We want to find the pressure at which ZnS (wurtzite) has a minimum direct gap of 4.17 eV, give or take 0.04 eV. To find it, we run mBJ calculations in VASP. All calculations start from crystal structures relaxed with PBEsol. The available settings are limited to 0, 2.5, 5 and 10 GPa.

At 0 GPa, the first calculation yields 3.89 eV. The value from the first run, made at one end of the range of settings, is too low. The remaining candidates all lie on one side of it. Taking 5 GPa next, we get 4.09 eV. We are heading in the right direction, just not far enough yet. At 10 GPa the result is 4.27 eV. Neither 5 GPa nor 10 GPa, which are neighbours among the settings, gives a result within the tolerance, although the target of 4.17 eV lies between their results. The closest is 5 GPa, with 4.09 eV. A straight line between the two points reaches the target at about 7.2 GPa.